## Determination of the strain along [110] under uniaxial stress at which Ti3Ir (Pm-3n) attains a target volume per atom

It was to be determined at which strain along [110] under uniaxial stress the volume per atom of Ti3Ir (Pm-3n) comes to 15.66 Å³ within 0.01 Å³. Calculations were performed with the unnamed code at the r2SCAN level. For this search, computations are limited to the settings 0, +0.75, +1.5 and +2.25 %.

A first calculation was made at 0 %, yielding 15.59 Å³. A value that is too low has been obtained up to this point. Since stretching a crystal usually gives it more volume, the setting +0.75 % is selected next, and the result is 15.60 Å³.

The direction of the last step was correct, but a larger change was required. At +1.5 %, 15.63 Å³ was obtained. Drawing a straight line through the last two points yields about +2.25 % for the target. The next run was therefore performed at +2.25 %, giving 15.67 Å³. This lies within the tolerance, and the search is ended.